Among 12 crystals that contain zirconium, we look for one with an effective hole mass of 1.60 mₑ, within 0.06 mₑ. The effective hole mass is calculated with LAK in VASP for one candidate after another. Before these calculations, the structures were relaxed with a different method, r2SCAN.

We start from values of minimum direct gap that were already calculated for every candidate:

```
candidate          minimum direct gap (eV)
ZrSi3O8 (Immm)                         3.9
ZrAl2O5 (Cmcm)                         5.5
NaLaZr2O6 (Pmma)                       4.4
Zr3HfSe8 (Amm2)                        0.9
ZrTi2Pb3O9 (Cm)                        3.2
ZrHf2TiO8 (Cmmm)                       3.2
ZrTiSn2O6 (P4mm)                       2.8
ZrGe3O8 (Immm)                         2.6
ZrHf2SiO8 (Cmmm)                       3.2
ZrTiSn2O6 (R3m)                        2.5
ZrTiO4 (R-3m)                          2.3
BaSrZrTiO6 (Pmmm)                      3.0
```

Among crystals that contain zirconium, a larger minimum direct gap has mostly gone together with a larger effective hole mass in earlier results, and this guides our choice. Our first candidate, ZrTiSn2O6 (R3m), has an effective hole mass of 0.77 mₑ. Since we are below the target, we choose a crystal with a larger minimum direct gap. ZrSi3O8, at 3.9 eV, gives 1.63 mₑ. This crystal meets the requirement, which completes the search.